We search 12 crystals that contain aluminium for an effective hole mass of 1.202 mₑ, within 0.070 mₑ. Each candidate is calculated in turn with r2SCAN in VASP 6.6.1. The geometries used here come from a prior PBE relaxation.

The following table gives the band gap of every candidate. The values come from earlier calculations.

```json
[
  {"candidate": "BaHfAl2O6", "structure": "P4/mmm", "band gap (eV)": 2.416},
  {"candidate": "InAlN2", "structure": "P-4m2", "band gap (eV)": 1.435},
  {"candidate": "Sc8AlInN10", "structure": "P-1", "band gap (eV)": 0.897},
  {"candidate": "Al2Ga2As3P", "structure": "Cm", "band gap (eV)": 1.301},
  {"candidate": "AlGa4P5", "structure": "R3m", "band gap (eV)": 1.899},
  {"candidate": "Sc2AlInN4", "structure": "Pmmm", "band gap (eV)": 1.278},
  {"candidate": "Sc4AlN5", "structure": "R-3m", "band gap (eV)": 0.539},
  {"candidate": "TaAlPb2O6", "structure": "Pmm2", "band gap (eV)": 1.943},
  {"candidate": "YAl2Ga3N6", "structure": "Cm", "band gap (eV)": 2.407},
  {"candidate": "Sc2AlBiO6", "structure": "R32", "band gap (eV)": 1.969},
  {"candidate": "Al4C3", "structure": "R-3m", "band gap (eV)": 1.686},
  {"candidate": "LaLuAl2O6", "structure": "I-42m", "band gap (eV)": 4.404}
]
```

Earlier data on crystals that contain aluminium show a trend. A larger band gap mostly comes with a larger effective hole mass. First candidate: InAlN2. Result: 0.387 mₑ. To bring the value up, a crystal with a larger band gap is chosen. This is YAl2Ga3N6 (2.407 eV), which gives 1.162 mₑ. That is within the tolerance, so this crystal is the one sought. The search took two runs.